For CoNiRu2Si8 (P2/m), we searched for the pressure that brings the lattice parameter c to 7.01 Å, allowing a deviation of 0.01 Å, using PBE as implemented in VASP. Runs are available at 0, 1.5, 3 and 6 GPa and at no other settings.

At 0 GPa, the starting point, the result is 7.04 Å. The value so far is too high. Since pressure usually shortens the lattice parameters, the next run moved to 1.5 GPa, which gave 7.03 Å. We are closer now but not there yet, so we went on to 6 GPa and found 6.97 Å. The linear estimate based on the last two runs is about 3.0 GPa. Running at 3 GPa, the nearest setting on offer, gives 7.01 Å. This is within the tolerance of the target value, so the search ends here after four runs.

The runs are gathered below, in the same order in which they were performed.

\begin{tabular}{lr}
\hline
pressure (GPa) & c (Å) \\
\hline
0 & 7.04 \\
1.5 & 7.03 \\
6 & 6.97 \\
3 & 7.01 \\
\hline
\end{tabular}